Search among gallium-doped crystals for a chosen maximum gap near the Fermi level

PBEsol calculations in VASP are used to find, among 10 gallium-doped crystals, one with a maximum gap near the Fermi level of 0.6 eV. A result within 0.1 eV counts as a match. Candidates are calculated one by one. For each candidate, the change in volume per atom is known from earlier calculations. The values follow.

| candidate | crystal structure | defect | change in volume (%) |
|---|---|---|---|
| Cs2SnI6 | Fm-3m | Ga-doped, cell of 36 atoms | -1.837 |
| Sc3InN4 | Pmmm | Ga-doped, cell of 32 atoms | -1.593 |
| Sr2SiCN4 | C2/m | Ga-doped, cell of 32 atoms | 1.440 |
| Sr2MnO4 | I4/mmm | Ga-doped, cell of 28 atoms | 1.519 |
| Zn3SeS2 | R3 | Ga-doped, cell of 24 atoms | 1.566 |
| LuNbSi2O8 | I-4m2 | Ga-doped, cell of 36 atoms | 1.887 |
| Al2AsP | R3m | Ga-doped, cell of 28 atoms | -0.094 |
| Si2GeSnO8 | Immm | Ga-doped, cell of 48 atoms | -1.243 |
| CaSiO3 | P-1 | Ga-doped, cell of 30 atoms | 2.521 |
| Si3SnO8 | C2 | Ga-doped, cell of 24 atoms | 2.411 |

Earlier results for gallium-doped crystals show that a larger change in volume per atom mostly goes with a larger maximum gap near the Fermi level. This guides the choice of candidates.

1. Ga-doped LuNbSi2O8 is calculated first. It gives 2.8 eV.
2. The result is above the target. The next candidate should have a smaller change in volume per atom. Ga-doped Si2GeSnO8, at -1.243 %, gives 2.6 eV.
3. Above the target. The search turns to Ga-doped Cs2SnI6, whose change in volume per atom is -1.837 %, a smaller value. Its result is 0.4 eV.
4. Linear estimate from the last two results: change in volume per atom of about -1.783 %. Nearest remaining candidate: Ga-doped Sc3InN4, at -1.593 %. Result: 0.6 eV.

That is close enough to 0.6 eV. This crystal is the one looked for.